Using GPAW at the revPBE level, we looked for a crystal among 11 crystals of space group P-4m2 whose minimum direct gap is 0.891 eV, within 0.080 eV, one calculation at a time. The crystal structures had been relaxed beforehand with PBE.

The candidates with their known mean atomic mass:

| candidate | mean atomic mass (u) |
|---|---|
| HfGeO4 | 52.5 |
| HfSnO4 | 60.2 |
| HfTiO4 | 48.4 |
| Al4Sb3As | 68.5 |
| Zr3HfO8 | 48.3 |
| HfSiO4 | 45.1 |
| Ti2Pt2SiGe | 97.8 |
| B4Sb3As | 60.4 |
| Zn2SeS | 60.4 |
| HfTiS4 | 59.1 |
| Zr3HfSe8 | 90.3 |

Going by earlier results for crystals of space group P-4m2, candidates with a higher mean atomic mass should mostly have a smaller minimum direct gap, so the choice is made on that basis. For Zr3HfO8, the first candidate, the minimum direct gap is 3.967 eV. That is too high, so next is a crystal with a higher mean atomic mass: Ti2Pt2SiGe, at 97.8 u. It gives 0.874 eV. So this is the one, and the search is complete after two runs.